**Selecting from crystals of four elements by transverse speed of sound**

This search asks which of 10 crystals of four elements reaches a transverse speed of sound of 1.89 km/s, within 0.10 km/s. The transverse speed of sound is computed for a single candidate at each step, with PBE in CP2K.

The table below lists the mean nearest-neighbour distance for every candidate, taken from earlier calculations.

| candidate | mean nearest-neighbour distance (Å) |
|---|---|
| Zn4TeSeS2 (Pm) | 2.42 |
| CdHg2Te2Se (P3m1) | 2.80 |
| WMoSiC (P3m1) | 2.29 |
| LaNi2PbS6 (Fm-3m) | 2.48 |
| BaSrHf2O6 (Fm-3m) | 2.25 |
| CsPbICl2 (P4/mmm) | 3.20 |
| AlGaInN3 (Imm2) | 1.99 |
| TiSnPb2O6 (P4/mmm) | 2.16 |
| Sr6BiSbN2 (Fm-3m) | 2.84 |
| Cs2Sn4Br5Cl5 (Cm) | 2.87 |

In earlier results for crystals of four elements, mean nearest-neighbour distance and transverse speed of sound mostly move in opposite directions: a larger mean nearest-neighbour distance tends to mean a lower transverse speed of sound.

The search begins with CdHg2Te2Se, which gives 1.37 km/s.

The value falls short, so we look for a smaller mean nearest-neighbour distance. LaNi2PbS6 has 2.48 Å and gives 1.52 km/s.

That is too low, so the next candidate should have a smaller mean nearest-neighbour distance: WMoSiC, with 2.29 Å. It gives 3.89 km/s.

Drawing a straight line through the two latest results suggests a mean nearest-neighbour distance of about 2.45 Å. The closest remaining candidate is Zn4TeSeS2 (2.42 Å), which gives 2.40 km/s.

This search ends without a hit. The guiding rule, together with the four runs made, suggests a mean nearest-neighbour distance somewhere from 2.42 Å to 2.48 Å, yet every candidate left to try sits outside that range. The nearest value came from LaNi2PbS6, at 1.52 km/s.